We ask at which strain along [100] under uniaxial stress the band gap of ScAlIn4N6 (Cm) reaches 0.730 eV, within 0.009 eV, and answer this with calculations using PBE in SIESTA. Runs are available at -2, -1, 0, +1 and +2 % and at no other settings.

A first run at 0 % returns 0.824 eV. This is too high, and a single run does not show which way to go, so a second run follows at -1 %. It gives 0.866 eV. A straight line through the last two runs reaches the target at about +2.2 %. The nearest available setting is +2 %, and it gives 0.735 eV. This meets the target of 0.730 eV within the tolerance, so no further runs are needed.